## A search among crystals that contain cobalt for a chosen density

Which of 15 crystals that contain cobalt has a density of 11.7 g/cm³, within 0.3 g/cm³? To find out, I calculated the density of the candidates one at a time with PBE in Quantum ESPRESSO.

The mean atomic mass is already known for every candidate and is listed below:

```
candidate,mean atomic mass (u)
TaNbCoRu5 (Pmm2),104.77
TiNbCo6 (P-6m2),61.80
TaCoRhIr (Pmmm),133.75
Co3Cu (P-6m2),60.09
AlCoCuPt (P4mm),86.14
HfTa2NbGa2Co6 (P3m1),93.86
Co7Ru (Cmm2),64.20
Co3Pd (R-3m),70.80
Sr2Co2O5 (P4/mmm),41.46
Co2AgRh (P3m1),82.16
Al2CoPt (P4/mmm),76.99
FeCo2 (I4/mmm),57.90
Al2CoCu (P4/mmm),44.11
Co2IrSi6 (I4/mmm),53.18
CoCO3 (R-3c),23.79
```

To choose the next candidate, I relied on earlier results for crystals that contain cobalt: those with a higher mean atomic mass mostly show a higher density.

1. The first candidate was CoCO3, for which the density came out as 4.1 g/cm³.
2. This value is too low. A higher mean atomic mass was called for, so I chose HfTa2NbGa2Co6, at 93.86 u, which gave 11.6 g/cm³.

The search can stop here, as this crystal matches the target value, 11.7 g/cm³.